The aim was to find the share of Se replaced by S at which the mean nearest-neighbour distance of Zn2TeSe (P3m1) came to 2.4047 Å, within 0.0040 Å. The runs used PBEsol in VASP. Only a fixed set of settings was available for the simulations: 0, 33.3, 66.7 and 100 %.

The search began at 33.3 %, which gave 2.4405 Å. The first value was too high. Without knowing which way to move, we ran a second calculation at 0 %, which gave 2.4913 Å. A linear estimate from the last two runs put the target near 57 %, so the run was made at 66.7 %, the closest setting available. It gave 2.4201 Å.

Since the last step had not gone far enough, a run at 100 % followed. It gave 2.4019 Å. That was close enough to 2.4047 Å, and the search ended after four runs. Between the runs, the precise target of 2.4047 Å corresponded to roughly 94.9 %.